Finding the thickness of a film with (110) faces at which KCl (CsCl type) reaches a target band gap

Calculations with PBE in VASP determine at which thickness of a film with (110) faces the band gap of KCl (CsCl type) reaches 4.221 eV within 0.006 eV. Computations were restricted to 8.1, 10.9, 13.6 and 16.3 Å.

The calculation at 10.9 Å comes first and gives 4.200 eV.

The value is too low. Since a single run gives no direction, a second run follows at 13.6 Å, giving 4.221 eV. The result matches the target of 4.221 eV within tolerance, and no further runs are needed.